**Lattice parameter a of SiGe (P3m1) as a function of pressure**

This section describes a search for the pressure that brings the lattice parameter a of SiGe (P3m1) to 3.87 Å, within a tolerance of 0.01 Å. All runs used PET-OMAD-S in UPET 0.3.1. Runs could be performed only at 0, 1, 2 and 3 GPa.

The search begins at 0 GPa, with a result of 3.92 Å. At this point the value is too high. It is known that pressure usually shortens the lattice parameters. Following this, we chose 1 GPa, which gives 3.90 Å.

This moved toward the target but fell short of it. Going further, to 2 GPa, gives 3.89 Å. The last step went in the right direction but not far enough, so the next run goes further, to 3 GPa. It gives 3.87 Å. With this, the target of 3.87 Å is met within the tolerance, and the search is finished after four runs.